## Finding a target formation energy among crystals that contain zirconium

We search among 9 crystals that contain zirconium for one with a formation energy of −0.420 eV/atom. A difference of 0.080 eV/atom is allowed. Each candidate is calculated in turn with r2SCAN in VASP 6.6.1.

For each candidate, earlier calculations provide the mean nearest-neighbour distance. The following table collects them.

```
candidate     structure  mean nearest-neighbour distance (Å)
Zr10AlGaPb6       P-31m                               2.8936
Zr2TaMoC4          C2/m                               2.2501
ZrV3C4            Pm-3m                               2.1569
Zr2Zn4SiGeN8         P1                               1.8935
Zr4CrC2N3        I4/mmm                               2.2010
Zr5ZnPb3       P6_3/mcm                               2.8791
ZrGeO4             Pmmm                               1.9679
Zr2TaN3          I4/mmm                               2.2320
ZrTi2Pb3O9       P4/mmm                               2.1306
```

We choose the next candidate with a rule from earlier results. For crystals that contain zirconium, the formation energy is mostly higher when the mean nearest-neighbour distance is larger.

The first candidate is Zr4CrC2N3. Its formation energy comes out as −1.384 eV/atom. The result is too low. A crystal with a larger mean nearest-neighbour distance should help. We choose Zr5ZnPb3, at 2.8791 Å, and get −0.446 eV/atom. So this is the crystal we were looking for.